### Target density within a group of crystals that contain sulfur

Question: which of 12 crystals that contain sulfur has a density of 5.347 g/cm³, within 0.070 g/cm³? The density is calculated with PBE+D4 in CP2K 2026.2, one candidate at a time.

The table lists the mean atomic mass of all candidates, known beforehand.

<table>
<tr><th>candidate</th><th>structure</th><th>mean atomic mass (u)</th></tr>
<tr><td>Cd2SeS</td><td>P-4m2</td><td>84</td></tr>
<tr><td>Cd10Te8SeS</td><td>Pm</td><td>113</td></tr>
<tr><td>GaS</td><td>NiAs type</td><td>51</td></tr>
<tr><td>ZnCd3Te2S2</td><td>Cmm2</td><td>90</td></tr>
<tr><td>Mg3ZnHg2S6</td><td>P3m1</td><td>61</td></tr>
<tr><td>NaLi2Bi3S6</td><td>C2/m</td><td>71</td></tr>
<tr><td>Zn2HgSe2S</td><td>I-4m2</td><td>87</td></tr>
<tr><td>GaS</td><td>R-3m</td><td>51</td></tr>
<tr><td>CdZnS2</td><td>P-4m2</td><td>60</td></tr>
<tr><td>In2Se2S</td><td>P3m1</td><td>84</td></tr>
<tr><td>Bi3Te2S</td><td>P-3m1</td><td>152</td></tr>
<tr><td>Cu2AuAsSe2S2</td><td>Cmm2</td><td>78</td></tr>
</table>

For crystals that contain sulfur, mean atomic mass and density mostly rise together: a higher mean atomic mass, a higher density. This guides which candidate comes next.

GaS (NiAs type) is calculated first. It gives 4.762 g/cm³. This is too low. The next candidate is NaLi2Bi3S6, whose mean atomic mass is higher, at 71 u. It gives 5.398 g/cm³. This crystal meets the target. Done.